The question is at which strain along [001] under uniaxial stress the volume per atom of Na2Se (antifluorite) reaches 25.62 Å³, within 0.04 Å³. Calculations with PET-OMAD-S in UPET answer it. We can run calculations at the following settings only: -3, -1.5, 0, +1.5 and +3 %.

At 0 %, the first run gives 26.00 Å³. The last value was too high. It is known that stretching a crystal usually gives it more volume. We therefore try -1.5 %. With this setting the result is 25.81 Å³. A straight line through the last two runs reaches the target at about -3.0 %. The nearest available setting is -3 %. It gives 25.61 Å³. That meets the target of 25.62 Å³. No further runs are needed.